To find a minimum direct gap of 2.8 eV, within 0.2 eV, among 13 crystals that contain yttrium, we calculate the minimum direct gap of single candidates in turn, with PBE0@PBE in GPAW 26.7.0. We did not relax the structures with the same method: that step had already been done with PBEsol.

The table below lists the mean atomic mass of each candidate, which is already known.

```
candidate          mean atomic mass (u)
YAlSe3 (P6_3/mmc)                 70.56
Y2SiGeO7 (Cm)                     35.50
Sr2YTaF12 (C222)                  42.07
LaYTa2O8 (P2)                     59.81
YAlO3 (Pnma)                      32.78
YAlSe3 (Imma)                     70.56
RbYCdAs2 (Cmc2_1)                 87.33
Y2AsN (P3m1)                      66.69
Cs2LiYCl6 (Fm-3m)                 57.44
La3YO6 (Cm)                       60.16
LaYGa2O6 (P4/mmm)                 46.33
YAlInN3 (I4mm)                    45.45
YTaO4 (C2/c)                      55.64
```

A useful guide comes from earlier results for crystals that contain yttrium. Those with a higher mean atomic mass mostly have a smaller minimum direct gap, so we pick candidates with this in mind. Our first candidate, Sr2YTaF12, has a minimum direct gap of 7.9 eV. The result is above the target. We therefore try YAlSe3 (P6_3/mmc), with a higher mean atomic mass of 70.56 u, and obtain 1.7 eV. A straight line through the last two results puts the target at a mean atomic mass of about 65.51 u. Among the crystals left, Y2AsN comes nearest, with 66.69 u, and it gives 2.7 eV. We have found it: Y2AsN, with 2.7 eV, after three runs.